# The strain along [11-20] under uniaxial stress at which AlGa2In3N6 (P3m1) reaches a target volume per atom

At which strain along [11-20] under uniaxial stress does the volume per atom of AlGa2In3N6 (P3m1) reach 13.788 Å³, within 0.020 Å³? PET-OMat-S calculations in UPET answer this. Runs are possible at -3, -1.5, 0, +1.5 and +3 %, and at no other setting.

A first run at +3 % returns 13.880 Å³.

The current result is too high. We use the fact that stretching a crystal usually gives it more volume and choose +1.5 % as the next setting. This run gives 13.788 Å³.

With this run the target 13.788 Å³ is met within the tolerance. The search is complete after two runs.